This search looks for a crystal with an effective hole mass of 1.07 mₑ, within 0.04 mₑ, among 12 crystals that contain aluminium. Each candidate in turn gets a PBEsol calculation in VASP 6.6.1. The table below collects the band gap of the candidates from earlier calculations.

| candidate | structure | band gap (eV) |
|---|---|---|
| Al5In3P8 | Cm | 1.380 |
| Al2HgTe4 | I-4 | 1.124 |
| Sc3Al2InN6 | Pmm2 | 0.940 |
| AlGaCu2Se2S2 | C2 | 0.885 |
| Al2CdTe2Se2 | C2 | 1.519 |
| GaAl3As4 | P-4m2 | 1.333 |
| AlIn4SbAs2P2 | C2 | 0.340 |
| Y3AlGa3InN8 | C222 | 1.707 |
| Al3Sb2As | Cc | 1.107 |
| Al3CuAs2S2 | P-4m2 | 1.144 |
| NaLiAl2O4 | C222_1 | 4.055 |
| Al3GaP4 | Amm2 | 1.452 |

For crystals that contain aluminium, earlier results indicate that the band gap and the effective hole mass mostly rise together. The search therefore picks candidates by their band gap.

The first candidate is AlIn4SbAs2P2, with an effective hole mass of 0.07 mₑ. To bring the result up toward the target, we choose a larger band gap: Y3AlGa3InN8 with 1.707 eV, giving 0.47 mₑ. Joining the last two results by a straight line gives a band gap of roughly 3.758 eV. We take NaLiAl2O4 (4.055 eV), the nearest candidate left, and obtain 2.70 mₑ. The search ends here without a match. The results so far and the search rule place the wanted crystal at band gap between 1.707 eV and 4.055 eV, but none of the untried candidates falls in that range. The closest result is that of Y3AlGa3InN8, at 0.47 mₑ.